Selecting among crystals of three elements by maximum zone-centre phonon frequency without LO shift

The task is to find, among 10 crystals of three elements, a crystal with a maximum zone-centre phonon frequency without LO shift of 316 cm⁻¹. The tolerance is 20 cm⁻¹. The calculations use SevenNet-0 in SevenNet 0.13.0, one candidate at a time.

The mean nearest-neighbour distance of every candidate is known from earlier calculations. It is shown below.

| candidate | mean nearest-neighbour distance (Å) |
|---|---|
| ScInO3 (cubic perovskite) | 2.21 |
| Ag3IBr2 (P-3m1) | 2.96 |
| Ge6SeS5 (P2/m) | 2.60 |
| ZnSiN2 (R3m) | 1.80 |
| Fe2ReSi (Heusler) | 2.47 |
| YSc4N5 (Immm) | 2.25 |
| Cs3FeF6 (Fm-3m) | 2.35 |
| ScAgS2 (P3m1) | 2.53 |
| Ga2AsP (P3m1) | 2.41 |
| ErZrHf2 (Pmm2) | 3.18 |

For crystals of three elements, earlier results link mean nearest-neighbour distance and maximum zone-centre phonon frequency without LO shift. When the mean nearest-neighbour distance is larger, the maximum zone-centre phonon frequency without LO shift is mostly lower. This guides the search.

We start with Ag3IBr2. The calculation gives 112 cm⁻¹. The value lies below the target. So the next candidate should have a smaller mean nearest-neighbour distance. We take Ge6SeS5, whose mean nearest-neighbour distance is 2.60 Å. The result is 212 cm⁻¹. Since the result is too low, the next candidate has a smaller mean nearest-neighbour distance. It is Fe2ReSi, whose mean nearest-neighbour distance is 2.47 Å. The calculation gives 233 cm⁻¹. By a straight line through the last two results, the target lies near a mean nearest-neighbour distance of 1.96 Å. We take ZnSiN2, whose mean nearest-neighbour distance of 1.80 Å is closest among those left. It gives 946 cm⁻¹. A linear estimate from the last two results points to a mean nearest-neighbour distance of about 2.39 Å. The closest remaining candidate is Ga2AsP, with 2.41 Å. Its result is 334 cm⁻¹. This crystal meets the target within the tolerance. No further candidates are needed.